Using PET-MAD-S 1.6 in UPET, we look for the biaxial strain in the (0001) plane at which the mean nearest-neighbour distance of SiC (R3m) equals 1.8951 Å to within 0.0003 Å. Keep in mind that calculations are available only at 0, +1, +2 and +3 %, so the answer has to be one of these settings.

We start at +3 % and obtain 1.8966 Å. So far the result is too high. Recall that stretching a crystal usually moves its atoms apart. Following that, we try +1 % next and obtain 1.8943 Å.

Drawing a straight line through the last two results, we expect the target at about +1.7 %. The nearest setting we can use is +2 %, and it gives 1.8957 Å. Between +1 % and +2 % there is no further setting to try, and neither of them is within the tolerance of the target, which lies between their results. The best we can report is +2 %, giving 1.8957 Å. If we draw a straight line between the two results, it crosses 1.8951 Å near +1.6 %.